How the biaxial strain in the (0001) plane can be chosen to give Ni3Pt (R-3m) a required maximum atomic spin moment

We wish to determine the biaxial strain in the (0001) plane that brings the maximum atomic spin moment of Ni3Pt (R-3m) to 0.728 μB, to within 0.002 μB. The calculations are made in FLEUR MaX-R8.1 with PBE. It should be mentioned that the crystal structures were taken from an earlier relaxation with PBEsol. It should be kept in mind that runs are possible at -2.25, -1.5, -0.75 and 0 % and at no other settings.

We begin at -2.25 % and obtain 0.000 μB. With the first run at an end of the range and its result too low, the remaining candidates lie on one side. -1.5 % is run next and gives 0.722 μB. The change went the right way but fell short. A further step, to -0.75 %, yields 0.728 μB. With 0.728 μB at -0.75 %, the target has been met. We needed three runs altogether.